Goal: a maximum zone-centre phonon frequency without LO shift of 215 cm⁻¹, with a tolerance of 30 cm⁻¹. Candidates: 14 crystals of space group C2/m. Method: PBE in the unnamed code, one crystal per run. Candidates and their mean nearest-neighbour distance, from earlier calculations:

| candidate | mean nearest-neighbour distance (Å) |
|---|---|
| MnGa2FeF10 | 1.915 |
| W3Si4Ge2 | 2.625 |
| BaAu2PbO4 | 2.105 |
| Na2CO3 | 1.691 |
| Ta4NbC5 | 2.227 |
| Ni3Sn2Sb2 | 2.596 |
| Hf2TiWC4 | 2.218 |
| Sc5In2N7 | 2.238 |
| TiAl6Mo | 2.695 |
| LaInCu2O4 | 1.945 |
| AlGaO3 | 1.820 |
| MgSiO3 | 1.711 |
| Ti5Nb2N7 | 2.119 |
| VNi4Mo | 2.529 |

The choice rests on earlier results for crystals of space group C2/m. There, the maximum zone-centre phonon frequency without LO shift is mostly lower where the mean nearest-neighbour distance is larger.

A first run on AlGaO3 returns a maximum zone-centre phonon frequency without LO shift of 763 cm⁻¹. Above target, so Ni3Sn2Sb2 is chosen for its larger mean nearest-neighbour distance of 2.596 Å. It yields 222 cm⁻¹. With this result, the crystal sought is identified.